Target for this series: a volume per atom of 14.847 Å³ for Pd6Si2Ge (P-6), within 0.004 Å³, by adjusting the strain along [0001] under uniaxial stress. Calculations are done with MACE-MPA-0 in MACE. No settings other than -1, 0, +1 and +2 % could be computed in this series.

A first calculation was made at 0 %. It gave 14.789 Å³. Given that stretching a crystal usually gives it more volume, a value that is too low indicates on which side the next setting should lie. Accordingly, +1 % was chosen and gave 14.816 Å³.

A linear estimate from the last two results places the target near +2.1 %. The run at +2 %, the closest setting available, gave 14.846 Å³. The target is thus met within the tolerance, and the search concludes.